# Adjusting pressure to reach a specified volume per atom in Ta6NbC7 (R-3m)

At which pressure does the volume per atom of Ta6NbC7 (R-3m) reach 11.04 Å³, within 0.01 Å³? Calculations with MACE-MPA-0 in MACE 0.3.16 are used to find it. Calculations are limited to 0, 3, 6 and 9 GPa.

A first calculation at 0 GPa yields 11.21 Å³. Value too high. The correction follows from the fact that pressure lowers the volume per atom, so 3 GPa is run next and gives 11.12 Å³. The last two results, joined by a straight line, reach the target at about 5.7 GPa. At 6 GPa, the nearest available setting, the result is 11.04 Å³. This matches the target within tolerance. Three runs in total.